A scan over the strain along [110] under uniaxial stress to reach a wanted mean nearest-neighbour distance for Fe3Ni3Pt2 (P4mm)

Our aim is a mean nearest-neighbour distance of 2.4816 Å for Fe3Ni3Pt2 (P4mm), within 0.0040 Å. The setting to vary is the strain along [110] under uniaxial stress, and each run is an EAM calculation in LAMMPS. Runs can be done at -4.5, -3, -1.5 and 0 %, but not at any setting in between or beyond.

The first run, at 0 %, gives 2.5274 Å.

So far the value is too high. Since stretching a crystal usually moves its atoms apart, the next setting to try is -1.5 %, which gives 2.5223 Å.

The change helped, just not enough, so we push on to -3 %. The result there is 2.4839 Å.

That falls close enough to 2.4816 Å, and the search is done.